Tuning the density of SrMn2BiO6 (I4mm) by strain along [100] under uniaxial stress

At which strain along [100] under uniaxial stress does the density of SrMn2BiO6 (I4mm) reach 7.45 g/cm³, within 0.01 g/cm³? We answered this with calculations using PBEsol in the unnamed plane-wave code. The available runs are restricted to -3.6, -2.4, -1.2 and 0 %, and intermediate settings were not computed.

Starting at -1.2 %, we obtain 7.37 g/cm³. So far the result is too low. Because stretching a crystal usually lowers its density, the search continued with -3.6 % and obtained 7.45 g/cm³. With this the target of 7.45 g/cm³ is met within the tolerance, and the search is complete.